Using PBE+D3 in CP2K, we calculate the defect formation energy of 9 sulfur vacancies in crystals that contain sulfur one at a time until we find one at 1.44 eV, within 0.10 eV.

For each candidate, the maximum shift of a host atom is known from previous calculations, as listed below.

| candidate | crystal structure | defect | max. shift of a host atom (Å) |
|---|---|---|---|
| Sn2TeS3 | P3m1 | S vacancy (site 1 of 3), cell of 23 atoms | 0.7 |
| Al4TeSe2S | P3m1 | S vacancy, cell of 31 atoms | 0.1 |
| Al2SeS | P-6m2 | S vacancy, +1.5% biaxial strain in the (0001) plane, cell of 31 atoms | 0.1 |
| La2SO2 | P-3m1 | S vacancy, cell of 29 atoms | 0.0 |
| SiSnSe2S2 | Pm | S vacancy (next to 2 Si and 1 Sn), cell of 23 atoms | 1.4 |
| MgS | rock salt | S vacancy, cell of 31 atoms | 0.1 |
| Sn4Se3S5 | Pm | S vacancy (site 5 of 5), cell of 23 atoms | 0.7 |
| Sn4SeS7 | Pm | S vacancy (site 7 of 7), cell of 23 atoms | 0.7 |
| GeSeS | P3m1 | S vacancy (site 2 of 2), cell of 23 atoms | 0.3 |

Within sulfur vacancies in crystals that contain sulfur, earlier results link a larger maximum shift of a host atom to a lower defect formation energy in most cases. This relation shapes the choice of candidates.

We started with the S vacancy in La2SO2, which gives 5.13 eV. The target lies lower, so we went to a crystal with a larger maximum shift of a host atom: the S vacancy in Sn4Se3S5, at 0.7 Å, which gives 1.52 eV. That matches the target of 1.44 eV within the tolerance, and the search ends after two runs.